# Adjusting biaxial strain in the (0001) plane to reach a chosen density for AlBPN (P3m1)

This search looks for the biaxial strain in the (0001) plane giving AlBPN (P3m1) a density of 3.00 g/cm³, with a tolerance of 0.01 g/cm³. Each run is a PET-OMat-S calculation in UPET 0.3.1. We can run at -2, -1, 0, +1 and +2 % and at no other settings.

The first run, at 0 %, gives 2.95 g/cm³. Because stretching a crystal usually lowers its density, and the current value is too low, -2 % is the setting to try next. It gives 3.06 g/cm³. By a linear estimate the target sits at about -0.9 %, so the next run is at the nearest available setting, -1 %. Result: 3.00 g/cm³. That is near enough to 3.00 g/cm³. Search finished after three runs.